### Finding the share of Ba replaced by Sr that gives Ba2S3 (I4_1md) a set volume per atom

At which share of Ba replaced by Sr does the volume per atom of Ba2S3 (I4_1md) reach 28.0 Å³, within 0.1 Å³? r2SCAN calculations in VASP answer this. No setting other than 0, 25, 50, 75 and 100 % can be run.

A first calculation at 0 % yields 29.1 Å³. The first run used an end setting of the range and its result was too high, so only settings on one side remain. The next is 50 %, which gives 27.7 Å³. The target falls between the values at 0 % and 50 %. The run at 25 %, between the two, gives 28.0 Å³. That meets the target 28.0 Å³ within the tolerance. Search complete after three runs.